The task is to find a crystal with a minimum direct gap of 1.164 eV, within 0.200 eV, among 13 crystals of space group P-4m2 that contain germanium. Each candidate is calculated separately with PBEsol in Quantum ESPRESSO.

The table below lists the volume per atom of each candidate, as known from earlier calculations.

```
candidate      volume per atom (Å³)
Nb2Co2SiGe                   14.682
Li4Zr2SiGeO10                11.159
Li4Ti2SiGeO10                10.350
GePbC2                       14.791
GeSnO4                       10.640
Ti3GeO8                      11.213
Si7Ge                        20.322
TiGeO4                        9.667
MgGeP2                       21.809
GeSiC2                       11.079
Li4Hf2SiGeO10                10.959
ZrHfGe2O8                    12.307
ZrGeO4                       10.547
```

Among crystals of space group P-4m2 that contain germanium, a larger volume per atom has in earlier results mostly gone together with a smaller minimum direct gap. The search draws on this tendency. The first candidate is GeSiC2. Its minimum direct gap comes out as 1.754 eV. This is too high, so a crystal with a larger volume per atom comes next. It is ZrHfGe2O8, with a volume per atom of 12.307 Å³, and it gives 3.262 eV. For ZrHfGe2O8, the value moved the wrong way. So the volume per atom does not decide the matter alone. The search proceeds. Since the value is too high, the next candidate should have a larger volume per atom. For GePbC2 (14.791 Å³), the result is 0.448 eV. By a linear estimate from the last two results, the target corresponds to a volume per atom near 14.159 Å³. The closest remaining candidate is Nb2Co2SiGe (14.682 Å³), which yields 1.222 eV. With this result the target is met within the tolerance. This crystal is the answer, and the search took four runs.